At which biaxial strain in the (0001) plane does the band gap of Mo2Se3S (P3m1) come to 1.33 eV, within 0.01 eV? Calculations with HSE06@PBE, carried out in GPAW 26.7.0, are used to answer this. Before these calculations, the structures were relaxed with r2SCAN+D3(BJ). Only the settings -3, -1.5, 0, +1.5 and +3 % are available for the runs.

The initial calculation at +3 % yields 0.71 eV. The first run, at the extreme setting, gave a value that was too low, which leaves only one direction open. The run at +1.5 % comes next and yields 0.97 eV. A linear estimate from the last two results places the target at about −0.6 %. The closest setting available, 0 %, gives 1.24 eV. The direction was correct but the step was insufficient. At −1.5 %, further along, the result is 1.29 eV. Taking the last two runs and assuming a straight line, the target is expected near −2.7 %. The nearest possible setting is −3 %, and it gives 1.36 eV. The target of 1.33 eV lies between the results for −3 % and −1.5 %, which are neighbouring settings, but neither result is within the tolerance. The closer of the two is −3 %, with 1.36 eV. A straight line between the two results reaches the target at about −2.4 %.